This search goes through 11 crystals that contain nickel for a mean nearest-neighbour distance of 2.5537 Å, within 0.0200 Å. PBEsol calculations in VASP 6.6.1 treat one candidate at a time. The mean atomic mass of each candidate is already known:

\begin{tabular}{lrr}
\hline
candidate & structure & mean atomic mass (u) \\
\hline
Ni3Ir & Pmm2 & 92 \\
Mn2NiCuBi2 & P-4m2 & 108 \\
In3NiCu & P3m1 & 93 \\
TiNiIrRu & P4mm & 100 \\
Ni4Si5Ge3 & P-43m & 49 \\
Mn2CoNi4Pd & Pmmm & 64 \\
Co2Ni5Pt & Cmmm & 76 \\
LiNiSO & R3m & 28 \\
La2NiHgO6 & R-3 & 63 \\
NiPd3Si3Ge & Pm & 67 \\
Ti3VAl6Ni2 & P2/m & 39 \\
\hline
\end{tabular}

Earlier results for crystals that contain nickel suggest that a higher mean atomic mass usually comes with a larger mean nearest-neighbour distance. The search uses this.

Starting with La2NiHgO6 gives 2.0248 Å. Below the target. Mn2NiCuBi2 has a higher mean atomic mass, 108 u, and gives 2.6109 Å. By a straight line through the two latest results, the target lies near a mean atomic mass of 104 u. TiNiIrRu, at 100 u, is nearest and gives 2.5482 Å. A match. Search finished after three runs.